The biaxial strain in the (10-10) plane at which SiC (wurtzite) reaches a target density

The question here is which biaxial strain in the (10-10) plane gives SiC (wurtzite) a density of 3.09 g/cm³, within 0.02 g/cm³. We calculate the density with PBEsol, using Quantum ESPRESSO 7.5. For this question, the available settings are 0, +1.5, +3 and +4.5 %, and we cannot compute any values in between.

The search starts at 0 %, where the result is 3.22 g/cm³. So far the result is too high. We know that stretching a crystal usually lowers its density. This points to +3 %, which yields 3.06 g/cm³.

The target lies between the results at 0 % and +3 %, so we run next at +1.5 %, between the two. This gives 3.14 g/cm³. Settings +1.5 % and +3 % sit next to each other, and their results enclose 3.09 g/cm³. Neither one is close enough, so the search ends without a match. The nearest result comes from +3 % (3.06 g/cm³). Interpolating linearly between them gives about +2.4 %.